We want to find the biaxial strain in the (11-20) plane at which Ni4Si3Ge (R3) has a density of 7.115 g/cm³, allowing 0.005 g/cm³ either way. Each run is a calculation with r2SCAN in the unnamed code. Runs are available at -1.5, -1, -0.5 and 0 % and at no other settings.

We start at 0 % and get 7.049 g/cm³. The value so far is too low. We know that stretching a crystal usually lowers its density, so the next setting to try is -0.5 %. It gives 7.083 g/cm³. A linear estimate from the last two runs points to about -0.97 %. The nearest setting available is -1 %, and there the result is 7.115 g/cm³. This result is close enough to the target, so the search stops after three runs.

The runs described so far are summarised below, in the order in which they were done.

| strain (%) | density (g/cm³) |
|---|---|
| 0 | 7.049 |
| -0.5 | 7.083 |
| -1 | 7.115 |